Candidates: 13 point defects in crystals that contain sulfur. The change in volume per atom of each is calculated in turn with PBE+D3(BJ) in the unnamed code until one reaches -0.722 % within 0.100 %.

For each candidate, distance to the site's neighbours is already available from earlier calculations:

```
candidate    crystal structure                      defect  mean distance to neighbours (Å)
Pt3SnSe6S2                P3m1  Sb-doped, cell of 48 atoms                            2.652
WMoSe3S                     Cm  Sb-doped, cell of 24 atoms                            2.729
SiSeS                     Pban  As-doped, cell of 48 atoms                            2.356
W4Te3S5                     Cm  Ta-doped, cell of 24 atoms                            2.502
WMo3Se3S5                   Pm   V-doped, cell of 24 atoms                            2.377
NbMoSeS3                  P3m1   P-doped, cell of 24 atoms                            2.431
HfSnSe2S2                 P3m1   I-doped, cell of 24 atoms                            2.947
Mo4Te3Se2S3                 Cm   I-doped, cell of 24 atoms                            2.770
Bi2SO5                    Aem2  Sn-doped, cell of 32 atoms                            2.564
VMoS4                    P-3m1                    12.5% Br                            2.661
W3Se2S4                     Cm                    12.5% Cl                            2.496
ZrHfTe2S2                 P3m1                     12.5% I                            2.937
ZrS2                 CdI2 type  As-doped, cell of 27 atoms                            2.696
```

Within point defects in crystals that contain sulfur, earlier results link a larger distance to the site's neighbours to a larger change in volume per atom in most cases. The selection relies on this.

Starting with I-doped HfSnSe2S2, the calculated change in volume per atom is 2.748 %.

To bring the value down, a crystal with a smaller distance to the site's neighbours is taken: V-doped WMo3Se3S5, at 2.377 Å. Its result is -0.980 %.

Joining the last two results by a straight line gives a distance to the site's neighbours of roughly 2.416 Å for the target. The closest candidate left is P-doped NbMoSeS3, with 2.431 Å. It gives -0.790 %.

This crystal is the one sought. The search is complete.